## Finding a target electron affinity among films with (11-20) faces that contain oxygen

Using the unnamed code with PBEsol, we calculate the electron affinity of 10 films with (11-20) faces that contain oxygen one at a time, until one reaches 3.45 eV within 0.10 eV. The following table gives the band gap for each candidate, as obtained in earlier calculations.

```
candidate,crystal structure,film,band gap (eV)
CaFeSO(11-20),P6_3mc,3.7 Å,0.4
Mg2ZnO3(11-20),P-3m1,6.0 Å,1.4
La2MgMnO6(11-20),R-3,11.0 Å,1.3
NaAlO2(11-20),R-3m,7.2 Å,2.9
Ag6TeO6(11-20),R-3,10.3 Å,0.3
Gd2O3(11-20),P-3m1,7.4 Å,2.3
NaNbO3(11-20),R3c,11.0 Å,2.6
Sc2InCu3O6(11-20),–,"10 Å, In at the surface",1.0
ZnCdO2(11-20),P3m1,5.1 Å,1.1
RbSrCO3F(11-20),P-6m2,7.9 Å,3.6
```

In earlier results for films with (11-20) faces that contain oxygen, crystals whose band gap is larger mostly have an electron affinity that is smaller. This gives us a reasonable order in which to try the candidates.

The calculation for NaAlO2(11-20) comes first and gives 2.03 eV.

We are below the target, and a crystal with a smaller band gap comes next: Mg2ZnO3(11-20), at 1.4 eV. Its result is 3.47 eV.

The value for Mg2ZnO3(11-20), 3.47 eV, lies within the tolerance, and we stop after two runs.